To locate the biaxial strain in the (001) plane at which ZrGeO4 (I4_1/a) attains a volume per atom of 10.677 Å³ within 0.030 Å³, we performed r2SCAN calculations in the unnamed plane-wave code at several settings. Runs are available at 0, +1.5, +3 and +4.5 % and at no other setting.

A first calculation at +3 % gives a value of 10.844 Å³. As the current result is too high and stretching a crystal usually gives it more volume, the search continues on the side this indicates, with +1.5 %. That run gives 10.660 Å³. That is close enough to the target, so the search stops at this point, having taken two runs. If the runs are interpolated, the setting at which the value is exactly 10.677 Å³ comes to about +1.64 %.